The ionisation energy across films with (110) faces: finding a match

Here the question is which crystal among 10 films with (110) faces reaches an ionisation energy of 3.8 eV, within 0.2 eV. We calculate the ionisation energy candidate by candidate with r2SCAN+D3(BJ)-ATM in the unnamed code.

The following table shows the band gap for each candidate, as obtained in earlier calculations.

<table>
<tr><th>candidate</th><th>crystal structure</th><th>film</th><th>band gap (eV)</th></tr>
<tr><td>ScInN2(110)</td><td>P4/mmm</td><td>4.6 Å</td><td>0.3</td></tr>
<tr><td>HfSiO4(110)</td><td>I4_1/amd</td><td>11.6 Å</td><td>5.2</td></tr>
<tr><td>Ca2Ge3O8(110)</td><td>C2/m</td><td>15.4 Å</td><td>3.8</td></tr>
<tr><td>ZrO2(110)</td><td>P2_1/c</td><td>7.3 Å</td><td>4.3</td></tr>
<tr><td>MoO2(110)</td><td>fluorite</td><td>8.7 Å</td><td>0.8</td></tr>
<tr><td>ScAlN2(110)</td><td>P4/mmm</td><td>15.0 Å</td><td>1.5</td></tr>
<tr><td>ThCl4(110)</td><td>I4_1/amd</td><td>17.9 Å</td><td>4.1</td></tr>
<tr><td>Rb2Se(110)</td><td>antifluorite</td><td>5.7 Å</td><td>2.0</td></tr>
<tr><td>Bi2SeO6(110)</td><td>Ccce</td><td>10.7 Å</td><td>3.2</td></tr>
<tr><td>InAgSe2(110)</td><td>I-42d</td><td>10.7 Å</td><td>1.3</td></tr>
</table>

Since earlier results for films with (110) faces show that those with a larger band gap mostly have a higher ionisation energy, we let the band gap guide our choice.

Our first choice is InAgSe2(110). Its ionisation energy is 5.9 eV.

Too high. A crystal with a smaller band gap should bring us closer, so we try ScInN2(110) with 0.3 eV, which gives 3.8 eV.

That makes this crystal the one sought, and no further candidates need to be checked.